The question is at which shear strain between [001] and [010] the mean nearest-neighbour distance of B6AsP5 (Cm) reaches 1.981 Å, within 0.001 Å. I answered it with GFN1-xTB calculations in tblite 0.8.0. The settings available are 0, +1.12, +2.25 and +3.38 %. No other values can be run.

The first run, at 0 %, gives 1.983 Å. Too high on the first try, and that try was already at one end of the range. So the remaining candidates all lie on one side, and the next run uses +2.25 %, giving 1.978 Å. A linear estimate from the last two runs says about +0.9 %. So the next run is at +1.12 %, the nearest available, giving 1.981 Å. That meets the target within the tolerance, and the search ends here.